The task is to identify, among 13 crystals of space group R3m that contain phosphorus, a crystal whose band gap equals 0.72 eV within 0.04 eV. Calculations are performed with r2SCAN in the unnamed plane-wave code for one candidate at a time.

The following table lists the formation energy of each candidate, as known from earlier calculations.

```
candidate  formation energy (eV/atom)
Hf2PC                         −0.6344
AlGaIn2P4                     −0.4712
Al5Sb3P2                      −0.3733
CdGeBiP                        0.0963
GaInAsP                       −0.4177
Rb4CdAsP                      −0.4922
Al5Sb2P3                      −0.4711
CdGeSbP                        0.1794
Ga7Sb6P                       −0.2356
Al3B2AsP4                     −0.2862
GaIn4P5                       −0.3805
In5SbAs3P                     −0.3303
CdGeAsP                        0.0380
```

Earlier results for crystals of space group R3m that contain phosphorus show that those with a higher formation energy mostly have a smaller band gap, and this guides the choice of the next candidate.

For Rb4CdAsP, with which the search opens, the result is 0.89 eV. This is too high, so the next candidate should have a higher formation energy. We choose GaInAsP, whose formation energy is −0.4177 eV/atom, and obtain 0.74 eV. The crystal therefore matches the target within the tolerance and is the one the search was looking for.